### Reaching a target volume per atom in Si3SnO8 (P2/m) by adjusting the strain along [001] under uniaxial stress

The question is at which strain along [001] under uniaxial stress the volume per atom of Si3SnO8 (P2/m) reaches 8.853 Å³, within 0.004 Å³. Calculations with PBEsol in VASP are used to answer it. Runs can be carried out at -1.5, -0.75, 0, +0.75 and +1.5 %, and at no other setting.

At -1.5 %, the first calculation gives 8.833 Å³. The value so far is too low. It is known that stretching a crystal usually gives it more volume. The next run therefore uses -0.75 %, which gives 8.855 Å³. This lies within the tolerance of the target, and the search ends.